## Finding the pressure that gives Ni3PdSi2 (P-3m1) a target density

For Ni3PdSi2 (P-3m1), I want the pressure that puts the density at 8.162 g/cm³, within 0.010 g/cm³. The runs use MACE-MPA-0 in MACE 0.3.16. I can give results for 0, 1.5, 3, 4.5 and 6 GPa only, since these are the settings at which runs are possible.

The first run, at 0 GPa, gives 7.920 g/cm³. So far the result is too low, and pressure raises the density. I therefore tried 1.5 GPa next and got 7.984 g/cm³. From a straight line through the last two points, the target should lie at about 5.7 GPa. The closest setting I can use is 6 GPa, and it gives 8.162 g/cm³. That is close enough to the target of 8.162 g/cm³, and the search ends here.